Films with (110) faces that contain tantalum screened by work function

Task: among 11 films with (110) faces that contain tantalum, find one with a work function of 4.84 eV (tolerance 0.05 eV). Method: PBEsol, in GPAW, one candidate per run.

The table lists the mean nearest-neighbour distance of each candidate as obtained in earlier calculations.

| candidate | crystal structure | film | mean nearest-neighbour distance (Å) |
|---|---|---|---|
| Ta5Nb9W6(110) | – | 12 Å, W at the surface | 2.709 |
| TaP(110) | I4_1md | 8.2 Å | 2.463 |
| Ta(110) | – | 14 Å, Ta at the surface | 2.790 |
| TaC(110) | rock salt | 11.0 Å | 2.172 |
| TaNbC2(110) | P4/mmm | 4.4 Å | 2.130 |
| Zr2Ta3C5(110) | – | 8 Å, Zr at the surface | 2.055 |
| TaVRu2(110) | P4/mmm | 10.3 Å | 2.558 |
| TaAl(110) | P4/mmm | 11.9 Å | 2.783 |
| TaAs(110) | I4_1md | 7.3 Å | 2.533 |
| Ta5Nb9Au6(110) | – | 12 Å, Au at the surface | 2.762 |
| Ta3Co2Mo(110) | Fmm2 | 8.5 Å | 2.481 |

Earlier results for films with (110) faces that contain tantalum show that those with a larger mean nearest-neighbour distance mostly have a larger work function. This guides the choice among the candidates.

The first candidate is Ta5Nb9Au6(110). Its work function: 4.73 eV. Too low, so a crystal with a larger mean nearest-neighbour distance is next: Ta(110), with mean nearest-neighbour distance 2.790 Å. It gives 4.83 eV. The target is 4.84 eV, and this crystal meets it. Total: two runs.